## Films with (100) faces selected by their electron affinity

Among 15 films with (100) faces, we search for one whose electron affinity equals 2.0 eV to within 0.1 eV. Each candidate is calculated in turn with HSE06@PBE in GPAW 26.7.0. The crystal structures entering these calculations had been relaxed with PBE in a prior step. Earlier calculations give the band gap of each candidate, as listed in the following table.

| candidate | crystal structure | film | band gap (eV) |
|---|---|---|---|
| Ga4InP5(100) | Imm2 | 7.9 Å | 2.0 |
| Ag3BrCl2(100) | Immm | 8.0 Å | 2.6 |
| ZnO(100) | P4_2/mnm | 5.6 Å | 3.1 |
| Cd2HgTe3(100) | I-4m2 | 7.1 Å | 1.8 |
| Al4GaAs5(100) | Imm2 | 6.1 Å | 0.9 |
| GaTlTeSe(100) | P4/mbm | 4.2 Å | 1.4 |
| Al6Sb2AsP3(100) | C2 | 18.4 Å | 1.4 |
| CsClO3(100) | Pmn2_1 | 13.1 Å | 6.6 |
| Al2SeS(100) | Pmn2_1 | 9.4 Å | 1.7 |
| MgBe2Pb2S5(100) | C2/m | 19.3 Å | 1.0 |
| Te5Se(100) | P2 | 5.8 Å | 1.1 |
| Rb2S3(100) | Cmc2_1 | 3.8 Å | 2.5 |
| In3AsP2(100) | I-4m2 | 8.5 Å | 1.6 |
| CdSnO3(100) | C2/m | 11.6 Å | 2.1 |
| ZrO2(100) | P4_2/nmc | 3.6 Å | 5.4 |

Earlier results give a useful pointer here: among films with (100) faces, those with a larger band gap tend, in most cases, to have a smaller electron affinity. We begin with Ag3BrCl2(100), for which the calculation gives 4.3 eV. This is too high, so a crystal with a larger band gap is chosen next: ZrO2(100), with a band gap of 5.4 eV. It gives 2.0 eV. That crystal meets the target within the tolerance, so the search concludes here, having taken two runs.